Exercise: which of 11 crystals that contain caesium has a bulk modulus of 14.73 GPa, within 1.00 GPa? The bulk modulus is calculated one candidate at a time with MACE-MPA-0 in MACE. The mean nearest-neighbour distance of each candidate is known from earlier calculations and is listed below.

```
candidate      structure  mean nearest-neighbour distance (Å)
Cs6CuAgO2          P-6m2                                 3.08
CsRbPb2Br6        Pmn2_1                                 3.14
CsRb5Au2Ge8         Pmm2                                 2.94
Cs2Pd2PtSe4         Fmmm                                 2.77
CsZn2        cubic Laves                                 3.39
Cs2BrCl           P4/mmm                                 3.70
CsYCdN2            P-4m2                                 2.54
CsLi6BiO6           R-3m                                 2.11
CsErS4            P4/nbm                                 2.49
CsRbH2              R-3m                                 3.06
CsNa2Bi          Heusler                                 3.58
```

In earlier results for crystals that contain caesium, crystals with a larger mean nearest-neighbour distance mostly have a lower bulk modulus. This rule, which applies to crystals that contain caesium, directs the search.

The first candidate is CsRb5Au2Ge8. Its bulk modulus comes out as 17.71 GPa.

This result is too high. A crystal with a larger mean nearest-neighbour distance is tried next. That is Cs6CuAgO2, with a mean nearest-neighbour distance of 3.08 Å. It gives 7.21 GPa.

A straight line through the last two results puts the target at a mean nearest-neighbour distance of about 2.98 Å. Of the remaining candidates, CsRbH2 comes nearest (3.06 Å). It gives 15.26 GPa.

CsRbH2 meets the target with 15.26 GPa. The search took three runs.